**Finding the biaxial strain in the (001) plane that gives La2TeO2 (I4/mmm) the wanted strain normal to the plane**

Which biaxial strain in the (001) plane gives La2TeO2 (I4/mmm) a strain normal to the plane of 1.78 %, within 0.20 %? Calculations with PET-OMat-S in UPET 0.3.1 settle this. We pick the answer from -2, -1, +1 and +2 %, because those are the only settings we can run.

We begin with −1 %, which gives 1.06 %.

The current value is too low. Physics tells us that a crystal that is stretched in a plane usually gets thinner across it. On that basis we pick −2 % next and get 1.90 %. That is close enough to the target of 1.78 %, and the search ends.